This search finds the biaxial strain in the (11-20) plane for which ZnHgSeS (P3m1) reaches a strain normal to the plane of -0.48 %, with a tolerance of 0.10 %. Runs use Stillinger-Weber in LAMMPS 22 Jul 2025. The answer must come from runs at -1, -0.5, +0.5 and +1 %, since these are the only settings that can be computed.

A first calculation at -0.5 % yields 0.50 %. The current value is too high, and a crystal that is stretched in a plane usually gets thinner across it. The search therefore moves to +1 %. The result there is -1.07 %. The last two runs, joined by a straight line, meet the target at roughly +0.44 %. The next run is at +0.5 %: -0.51 %. With this result inside the tolerance, the search ends. It took three runs.